### Screening crystals with the rock-salt structure for a target density

The task is to find, among 12 crystals with the rock-salt structure, one whose density is 2.848 g/cm³ to within 0.400 g/cm³. Each candidate is calculated separately with PBE+D4 in VASP 6.6.1.

We already know the mean atomic mass of each candidate. The values are these:

| candidate | mean atomic mass (u) |
|---|---|
| ZrC | 51.6 |
| InAs | 94.9 |
| PtSe | 137.0 |
| SnSe | 98.8 |
| KBr | 59.5 |
| TiC | 29.9 |
| FeO | 35.9 |
| HfB | 94.7 |
| TaN | 97.5 |
| HfN | 96.2 |
| HfC | 95.3 |
| NaF | 21.0 |

Earlier results for crystals with the rock-salt structure show that those with a higher mean atomic mass mostly have a higher density. This guides the choice.

The search starts with InAs, which gives 6.894 g/cm³. Too high. A lower mean atomic mass should help, so the next candidate is KBr, with a mean atomic mass of 59.5 u. It gives 2.744 g/cm³. No further crystals need to be checked, since this one is within the tolerance of the target.